**SiGeO4 (I4_1md): finding the right biaxial strain in the (001) plane for a target density**

Here's the question. At what biaxial strain in the (001) plane does the density of SiGeO4 (I4_1md) reach 5.125 g/cm³, within 0.020 g/cm³? We answer it with PBEsol calculations in GPAW. We can't pick any setting we like. We can run at -3, -1.5, 0, +1.5 and +3 %, and only there.

We start at 0 %. That gives 5.230 g/cm³. Our value is too high. Because stretching a crystal usually lowers its density, the next step is +3 %. It gives 5.006 g/cm³. Draw a straight line through the last two runs. It hits the target at about +1.4 %. The nearest setting we can use is +1.5 %. There we get 5.118 g/cm³. This one is within the tolerance. So we are finished. It took three runs.